Here the biaxial strain in the (100) plane is varied until the mean nearest-neighbour distance of SiO2 (Pccn) comes to 1.6358 Å, allowing 0.0009 Å either way. Each run is an optB88-vdW calculation in SIESTA. Of all the settings one might want, only 0, +1, +2 and +3 % can actually be computed.

I started at 0 %, which gives 1.6292 Å.

The value so far is too low. Since stretching a crystal usually moves its atoms apart, the next setting to try is +2 %, which gives 1.6375 Å.

Going between 0 % and +2 %, where the target must lie, the run at +1 % gives 1.6332 Å.

Between the neighbouring settings +1 % and +2 % the result passes through 1.6358 Å, but neither run lands within tolerance, so no setting qualifies. The nearest is +2 %, giving 1.6375 Å. A linear estimate between the two places the target near +1.6 %.